**Selection of crystals of four elements by density**

Which of 13 crystals of four elements has a density of 9.0 g/cm³, within a tolerance of 0.4 g/cm³? To answer this, the density is computed for each candidate in turn with PBE in SIESTA.

Each candidate's mean atomic mass has been determined previously and is shown below.

```
candidate,structure,mean atomic mass (u)
PdIr2RuGe4,Pm,110
GaInCdSe4,I-4,88
TaWCN,Cm,98
Ca2ZnCl2O2,I4/mmm,35
Cs4AuRhC4,P-3m1,88
Cd6SnTe6Se,Cm,117
Ti4AlSiC2,Pm,34
NaTaSO2,P4/mmm,54
Hf2TaWN2,P4mm,125
CsNaMnH6,F-43m,24
NbW2Si5Ge,I4mm,75
ZrAl2PbO6,P-3m1,45
ZrTaNb5N7,Cm,60
```

Earlier results for crystals of four elements show that those with a higher mean atomic mass mostly have a higher density, and this tendency guides the choice of candidates.

The first candidate is Hf2TaWN2, and its density comes out at 14.3 g/cm³.

This result is too high, so a crystal with a lower mean atomic mass is taken next: NbW2Si5Ge, whose mean atomic mass is 75 u. It gives 8.6 g/cm³.

This crystal thus satisfies the condition of the search, which ends here.